**Screening of crystals that contain tin for a chosen effective hole mass**

The question is which of 14 crystals that contain tin has an effective hole mass of 0.297 mₑ, within 0.060 mₑ. The effective hole mass is calculated with r2SCAN in GPAW, one candidate at a time.

The minimum direct gap of each candidate is known from earlier calculations. The values are listed below.

| candidate | structure | minimum direct gap (eV) |
|---|---|---|
| Si2SnN4 | Imma | 2.3 |
| ZnHgSnTe3 | Cm | 1.3 |
| SnS | Pnma | 1.4 |
| Tl2SnPbF6 | P4/mmm | 0.9 |
| HfSnC2 | P-4m2 | 1.4 |
| TiSnPb2O6 | Fm-3m | 3.1 |
| WSnO4 | Pnna | 1.4 |
| GeSn3O8 | Pmmm | 1.5 |
| Si3Ge2Sn | Imm2 | 0.3 |
| CsSnI2Br | Pmmm | 1.9 |
| Si5SnN8 | Pm | 3.8 |
| Ge4SnC | P2_1 | 0.7 |
| GeSn6C5 | P31m | 0.4 |
| SnPb5TeSe5 | P3m1 | 0.5 |

Earlier results for crystals that contain tin show a trend. Those with a larger minimum direct gap mostly have a larger effective hole mass. This guides the choice of candidates.

First, ZnHgSnTe3 is tried. Its effective hole mass is 0.553 mₑ.

Too high. The next pick is Tl2SnPbF6, whose minimum direct gap is smaller, at 0.9 eV. It gives 0.277 mₑ.

The condition is fulfilled by this crystal. No further candidates are examined.